In this example we had 11 crystals that contain sulfur and wanted to find one with a longitudinal speed of sound of 4.0 km/s, within 0.1 km/s. We calculated the longitudinal speed of sound with SevenNet-l3i5 in SevenNet, one candidate at a time.

The volume per atom of each candidate was already known from earlier calculations. We listed these values in the table below.

```json
[
  {"candidate": "MgHg3Se2S2", "structure": "R3m", "volume per atom (Å³)": 27.943},
  {"candidate": "Ga2CuAgTe2SeS", "structure": "P1", "volume per atom (Å³)": 25.970},
  {"candidate": "Na2LiGa3Se3S3", "structure": "P31c", "volume per atom (Å³)": 20.180},
  {"candidate": "ZnCd5Se5S", "structure": "Pm", "volume per atom (Å³)": 28.136},
  {"candidate": "Pb4SeS3", "structure": "P2/c", "volume per atom (Å³)": 27.849},
  {"candidate": "Gd8SeS3O8", "structure": "P-3m1", "volume per atom (Å³)": 17.609},
  {"candidate": "Pt4SeS3", "structure": "Pm-3m", "volume per atom (Å³)": 17.110},
  {"candidate": "TiSnS4", "structure": "Pc", "volume per atom (Å³)": 19.814},
  {"candidate": "LiSiBS4", "structure": "I-4", "volume per atom (Å³)": 18.588},
  {"candidate": "TlBiSeS", "structure": "P4/mmm", "volume per atom (Å³)": 27.601},
  {"candidate": "Zn5Te4S", "structure": "R3m", "volume per atom (Å³)": 27.716}
]
```

Our choice was guided by earlier results for crystals that contain sulfur. In those, a larger volume per atom had mostly come with a lower longitudinal speed of sound.

We started with LiSiBS4. Its longitudinal speed of sound was 5.8 km/s. Since the value was too high, the next candidate needed a larger volume per atom. We took ZnCd5Se5S (28.136 Å³), which gave 3.6 km/s. Using a linear estimate from the last two results, we expected the target at a volume per atom of about 26.400 Å³. Among the remaining candidates, Ga2CuAgTe2SeS was nearest, at 25.970 Å³. It gave 3.6 km/s. The last value was too low, so we looked for a smaller volume per atom. With 20.180 Å³, Na2LiGa3Se3S3 fit, and it gave 3.9 km/s. This crystal met the target of 4.0 km/s within the tolerance, so we stopped.